This search goes through 13 crystals that contain lead, calculating the transverse speed of sound of each in turn with PBEsol in VASP, until one reaches 3.4 km/s within 0.1 km/s. From earlier calculations, each candidate has a known mean nearest-neighbour distance:

<table>
<tr><th>candidate</th><th>mean nearest-neighbour distance (Å)</th></tr>
<tr><td>LiAgPbN2 (P-4m2)</td><td>2.25</td></tr>
<tr><td>CdPbF4 (P4/mmm)</td><td>2.40</td></tr>
<tr><td>Sn2Pb2TeSe2S (P4/mmm)</td><td>2.96</td></tr>
<tr><td>SnPbSb2Cl2O4 (Amm2)</td><td>2.38</td></tr>
<tr><td>Pb2TeS (R-3m)</td><td>3.03</td></tr>
<tr><td>Mg3PbSe2S2 (Cmmm)</td><td>2.68</td></tr>
<tr><td>PbTiO3 (cubic perovskite)</td><td>2.12</td></tr>
<tr><td>CdCu2Pb (Heusler)</td><td>2.84</td></tr>
<tr><td>CaSnPb2 (P4/mmm)</td><td>3.40</td></tr>
<tr><td>CaHf2PbO6 (P4/mmm)</td><td>2.21</td></tr>
<tr><td>Pb4Te3Se (P4/mmm)</td><td>3.14</td></tr>
<tr><td>PbClF (P4/nmm)</td><td>2.70</td></tr>
<tr><td>Sr6SnPbO2 (Fm-3m)</td><td>2.77</td></tr>
</table>

Guiding the choice is a trend from earlier results for crystals that contain lead: those with a larger mean nearest-neighbour distance mostly have a lower transverse speed of sound.

First up: Pb4Te3Se, with a transverse speed of sound of 1.8 km/s.

Below target, so the search moves to a smaller mean nearest-neighbour distance: SnPbSb2Cl2O4 at 2.38 Å gives 2.0 km/s.

With the value too low, PbTiO3 is tried next for its smaller mean nearest-neighbour distance of 2.12 Å. Result: 3.4 km/s.

After three runs, PbTiO3 gives 3.4 km/s, which meets the target of 3.4 km/s.